PBEsol calculations in the unnamed code are run one candidate at a time to find which of 10 crystals of space group P3m1 has an elastic constant C13 of 168.38 GPa, within 6.00 GPa. Values of the mean nearest-neighbour distance from earlier calculations are collected below for all candidates.

| candidate | mean nearest-neighbour distance (Å) |
|---|---|
| SiPbC2 | 2.001 |
| Al2BiP | 2.482 |
| Ge2Pb3C | 2.514 |
| B2AsN | 1.719 |
| Ta3VN2 | 2.105 |
| ZrHf2TaN4 | 2.220 |
| TaMo2SiC4 | 1.987 |
| MgZnHgTe3 | 2.709 |
| TiCoN2 | 1.897 |
| Ga2BSbAs2 | 2.291 |

The choice is guided by earlier results for crystals of space group P3m1: those with a larger mean nearest-neighbour distance mostly have a lower elastic constant C13.

1. Ge2Pb3C is the first candidate. Its elastic constant C13 is 32.24 GPa.
2. Since the result is too low, TaMo2SiC4 is chosen for its smaller mean nearest-neighbour distance (1.987 Å). It gives 167.23 GPa.

That value lies within the tolerance, and the search among crystals ends here after two runs.